Which of 10 crystals of three elements has a Drude plasma energy of 5.345 eV, within 0.100 eV? The Drude plasma energy is calculated with rev-vdW-DF2 in VASP for one candidate at a time.

From earlier calculations, the volumes per atom of the candidates are as follows.

| candidate | structure | volume per atom (Å³) |
|---|---|---|
| ZrMoTe4 | P-6m2 | 27.532 |
| NaSn2As2 | R-3m | 26.150 |
| HfPdTe4 | P-3m1 | 27.628 |
| NaMg2As2 | R-3m | 23.350 |
| TiPdTe4 | P-3m1 | 26.183 |
| NaAl2As2 | R-3m | 22.389 |
| ZnNiSb | half-Heusler | 17.314 |
| ZrPdTe4 | P-3m1 | 27.524 |
| InNiSb | half-Heusler | 20.413 |
| ZrTaC2 | P4/mmm | 11.929 |

Previous results for crystals of three elements show volume per atom and Drude plasma energy mostly moving in opposite directions, those with a larger volume per atom having a lower Drude plasma energy. This guides the selection.

For NaMg2As2, the first candidate, the calculated Drude plasma energy is 3.234 eV.

Since the value is too low, InNiSb is chosen next for its smaller volume per atom of 20.413 Å³. It yields 5.286 eV.

The result agrees with 5.345 eV within the tolerance, which identifies this crystal as the one sought.